Search for a density target among crystals that contain ruthenium

Among 13 crystals that contain ruthenium, a crystal is sought whose density is 12.75 g/cm³ ± 0.40 g/cm³. Candidates are calculated one by one with r2SCAN in the unnamed plane-wave code.

The mean atomic mass of each candidate, known beforehand, is given in the table.

```
candidate,structure,mean atomic mass (u)
RuWN,I-4m2,100
NbAlRhRu,P4mm,81
RuW,Pmma,142
TiAgPtRu,F-43m,113
NiRu5,P-6m2,94
TaRuGe,P-6m2,118
RuS2,rutile,55
RuGe,P2_13,87
TaRuN,P4/nmm,99
Al6Ru,R-3,38
PtRhRu2,I4/mmm,125
V7Ru,I4/mmm,57
IrRu3,Imm2,124
```

For crystals that contain ruthenium, earlier results indicate that the density is mostly higher where the mean atomic mass is higher. The search uses this as a guide.

Calculation begins with TiAgPtRu, which gives 12.27 g/cm³. The result falls short of the target. The next candidate has a higher mean atomic mass: IrRu3 (124 u), giving 15.06 g/cm³. A linear estimate gives about 115 u for the mean atomic mass required. Among the candidates not yet calculated, TaRuGe is closest at 118 u. Its result is 12.87 g/cm³. With this result the crystal matches the target of 12.75 g/cm³ within the tolerance, and the search stops.